Calculations with PBEsol in VASP are used to find the biaxial strain in the (110) plane at which the band gap of Sr2ZrTiO6 (I4/m) equals 2.51 eV within 0.01 eV. The available settings are -3, -1.5, 0, +1.5 and +3 %. No other setting can be run.

Starting at −3 %, the result is 2.72 eV. The first run used the setting at one end of the range, and its result was too high. Only settings on one side remain, so the next run used 0 %, which gave 2.67 eV. The step helped but fell short. Further on, at +1.5 %, the result is 2.59 eV. By a straight line through the last two runs, the target lies at about +3.0 %. Taking the nearest setting, +3 %, the result is 2.51 eV. That result is within the tolerance, and the search stops after four runs.